The goal is to find, among 14 crystals that contain magnesium, one with a minimum direct gap of 3.373 eV to within 0.100 eV. We compute the minimum direct gap candidate by candidate, using r2SCAN+rVV10 in VASP. Just so it's clear where the structures come from, they had been relaxed with PBE beforehand, not with the method used for these values. Already known for each candidate is its mean atomic mass, shown below.

```
candidate,mean atomic mass (u)
KMgSb (P4/nmm),62
MgZn2CdO4 (P3m1),41
MgScGaO4 (R3m),29
Mg7ZnO8 (P2/m),23
MgSiO3 (R-3),20
MgTi2O5 (Cmcm),25
MgHfIn2O6 (P-6m2),53
MgCdSn2O6 (R3),47
MgS (P6_3mc),28
MgZn3O4 (Pm-3m),36
Ba3Mg2HgB3O9F3 (R3),43
MgZnO2 (R-3m),30
MgCd2SnSe4 (Pmm2),85
MgGaInO4 (R3m),39
```

Because earlier results for crystals that contain magnesium show a higher mean atomic mass mostly paired with a smaller minimum direct gap, the mean atomic mass guides which candidate to try.

We start with MgScGaO4, whose minimum direct gap comes out as 3.631 eV. That is too high, so a crystal with a higher mean atomic mass comes next: MgZnO2, with a mean atomic mass of 30 u. It gives 3.382 eV. So the search is over, since this crystal is the one being looked for.